The question is which share of Cu replaced by Ag gives Cu2GeS3 (Imm2) a volume per atom of 17.9 Å³, allowing 0.2 Å³. It is settled by PET-OMAD-S calculations in UPET. Calculations are available only at the following settings: 0, 25, 50, 75 and 100 %.

A first calculation at 100 % returns 21.6 Å³. Too high a value at the very first setting, which lies at one end of the range, leaves settings on one side only. Of these, 50 % is tried next and gives 19.6 Å³.

On a straight line through the previous two results the target falls at about 7 %. Running at 0 %, the nearest setting, gives 17.9 Å³. The search is complete after three runs, since the result lies within the tolerance.